This page tracks a search among 13 crystals that contain indium. The goal is a maximum instantaneous d-shell moment of 1.79 μB, give or take 0.04 μB. Candidates are calculated one by one with PBEsol+DMFT in w2dynamics 1.1.5 on the bands of Quantum ESPRESSO 7.5. Structure relaxation was done separately, with r2SCAN. The DMFT results are for the paramagnetic state at 600 K.

The table below shows the maximum lasting d-shell moment for each candidate. These values come from earlier calculations.

| candidate | max. lasting moment of a d shell (μB) |
|---|---|
| InCuPd2 (Heusler) | 0.004 |
| In2Ni3Sb (P6/mmm) | 0.073 |
| In2Co (P4/mmm) | 0.215 |
| In6Rh (P4/mmm) | 0.039 |
| In7Au4Pd (P-43m) | 0.010 |
| In3Rh2 (P-3m1) | 0.052 |
| In2Rh (antifluorite) | 0.035 |
| InNiAuSn (P3m1) | 0.055 |
| In3Ni2Au (Cmmm) | 0.069 |
| In2Ni3Sn (P6/mmm) | 0.070 |
| InFe2Pb (Imm2) | 1.952 |
| InAu2Pd (I-4m2) | 0.012 |
| In2Ru (Fddd) | 0.050 |

Among crystals that contain indium, a larger maximum lasting d-shell moment mostly goes with a larger maximum instantaneous d-shell moment. This comes from earlier results. It helps us pick the next candidate.

The first candidate is In2Ni3Sb. Its maximum instantaneous d-shell moment comes out as 0.97 μB. The result is below the target. The next candidate should have a larger maximum lasting d-shell moment. We take In2Co, whose maximum lasting d-shell moment is 0.215 μB, and get 1.40 μB. The value falls short. InFe2Pb has a larger maximum lasting d-shell moment, namely 1.952 μB. We calculate it and get 2.41 μB. The search has stopped without a match. Going by the results so far and the search rule, the wanted crystal should have a maximum lasting d-shell moment between 0.215 μB and 1.952 μB. None of the untried candidates falls in that range. The closest result was In2Co's, at 1.40 μB.